Locating a crystal of a given formation energy among crystals of space group C2/m

Using PET-OMat-S+D3(BJ) in UPET 0.3.1, we calculate the formation energy of 12 crystals of space group C2/m one by one until one reaches -0.93 eV/atom within 0.07 eV/atom.

For every candidate, we know the mean atomic mass in advance, as the table shows.

| candidate | mean atomic mass (u) |
|---|---|
| RbKLa2S4 | 66 |
| Bi2TeSe2 | 141 |
| RbKLa2Se4 | 90 |
| As2Te2Se | 97 |
| HfSn2S6 | 68 |
| GaInSe2 | 86 |
| RbKLa2Te4 | 114 |
| Zr3Se2S4 | 62 |
| Sb2S3 | 68 |
| ZnPTe3 | 96 |
| As2Te3 | 107 |
| LaSc6InN8 | 40 |

The choice follows a trend in earlier results for crystals of space group C2/m: a higher mean atomic mass usually comes with a higher formation energy.

The first candidate is As2Te2Se, and its formation energy comes out as 0.00 eV/atom. Too high. The next candidate, RbKLa2S4, has a lower mean atomic mass (66 u) and yields -2.03 eV/atom. A linear estimate from the last two results suggests a mean atomic mass of about 83 u. Among those left, GaInSe2 is nearest, at 86 u. Its result is -0.48 eV/atom. Since the value lies above the target, we choose a lower mean atomic mass and calculate HfSn2S6 (68 u), which gives -0.90 eV/atom. With this result the search finds its crystal and stops after four runs.